The aim is to identify, among 12 crystals that contain titanium, one with a density of 5.55 g/cm³ (within 0.20 g/cm³), calculating candidates one after another with PBE in VASP. For each candidate, the known mean atomic mass is given in the following table.

| candidate | mean atomic mass (u) |
|---|---|
| Ba4ZrTiSn2O12 (I4/mmm) | 55.9 |
| ZrTiO4 (P4/mmm) | 33.8 |
| Zr2HfTiS8 (P-4m2) | 55.4 |
| TiNb4N5 (I4/mmm) | 49.0 |
| TiNbVSi6 (P2) | 40.0 |
| TiCo4W (F-43m) | 77.9 |
| Ti2Ta2CN3 (Pmm2) | 64.0 |
| Ti4Si3Ge (Pmmm) | 43.5 |
| Zr2TiWSi8 (C222) | 53.2 |
| TiTaSiGe (Cm) | 82.4 |
| TiNbW2C4 (Pmm2) | 69.6 |
| ZrTiSe4 (P-4m2) | 75.8 |

Among crystals that contain titanium, a higher mean atomic mass has mostly gone with a higher density in earlier results, and the choice of candidates follows this trend.

1. To begin, TiTaSiGe is taken, giving a density of 8.53 g/cm³.
2. Too high. A crystal with a lower mean atomic mass is chosen, Ti2Ta2CN3 (64.0 u), and gives 10.24 g/cm³.
3. The result for Ti2Ta2CN3 moved away from the target, contrary to the rule of thumb, so the mean atomic mass is evidently not all that counts. As the value is above the target, ZrTiO4 is chosen next for its lower mean atomic mass of 33.8 u, and it gives 5.44 g/cm³.

Because this result lies within the tolerance, this crystal is the one sought, identified after three runs.